The aim is the strain along [110] under uniaxial stress at which K2TiCl6 (Fm-3m) has a transverse strain of 0.35 % (tolerance 0.04 %). Runs were done with PBEsol in GPAW. The setting can only take the values -1.6, -0.8, +0.8 and +1.6 %.

A first run at +1.6 % yields -0.44 %. The last value is too low, and a crystal that is stretched in one direction usually shrinks across it. The next setting is therefore -0.8 %, with a result of 0.23 %. From a linear estimate the target lies at about -1.23 %, so next is -1.6 %, the closest available. It gives 0.44 %. No setting hits the target. -1.6 % and -0.8 % are neighbours and bracket 0.35 %, but neither result is within the tolerance. The closest is -1.6 %, at 0.44 %. Linear interpolation between the two puts the target at about -1.26 %.

Below is the complete record of runs, in chronological order.

\begin{tabular}{lr}
\hline
strain (\%) & transverse strain (\%) \\
\hline
1.6 & -0.44 \\
-0.8 & 0.23 \\
-1.6 & 0.44 \\
\hline
\end{tabular}